Which of 9 crystals of space group I-4m2 that contain nitrogen has a density of 6.02 g/cm³, within 0.20 g/cm³? The density is calculated with r2SCAN in the unnamed plane-wave code, one candidate at a time.

Known values of mean atomic mass for all candidates are given below.

```
candidate   mean atomic mass (u)
La3Ti2N3O4                    52
AlGa2In2N5                    47
Hf2TiNbN4                     69
TiTa2NbN4                     70
Ta2Mo2CN                      97
AlGa2Bi2N5                    65
AlGa4N5                       38
GaIn2As2N                     77
Zr2HfNbN4                     64
```

Among crystals of space group I-4m2 that contain nitrogen, those with a higher mean atomic mass have mostly had a higher density in earlier results, and the search uses this as a guide.

The search starts with Hf2TiNbN4, which gives 10.52 g/cm³. The result is too high. The next candidate, AlGa4N5, has a lower mean atomic mass (38 u) and gives 5.58 g/cm³. A linear estimate based on the last two results points to a mean atomic mass of about 41 u, and AlGa2In2N5, the nearest remaining candidate at 47 u, yields 6.09 g/cm³. At 6.09 g/cm³, the result for AlGa2In2N5 meets the target. In total, three runs were made.